The question is which pressure gives CoCuAgSn (F-43m) a lattice parameter a of 6.13 Å, within 0.01 Å. It was answered by calculations with PBEsol in VASP. Bear in mind that we can only look at 0, 2.5, 5, 7.5 and 10 GPa, since those are the settings for which runs can be done here.

Starting from 0 GPa, the first result is 6.17 Å. The value so far is too high. Since pressure usually shortens the lattice parameters, the next setting to try is 5 GPa, which gives 6.10 Å.

A straight line through the last two runs reaches the target at about 2.9 GPa. The nearest available setting is 2.5 GPa, which gives 6.13 Å. The search is finished: the result lies within the tolerance, reached in three runs.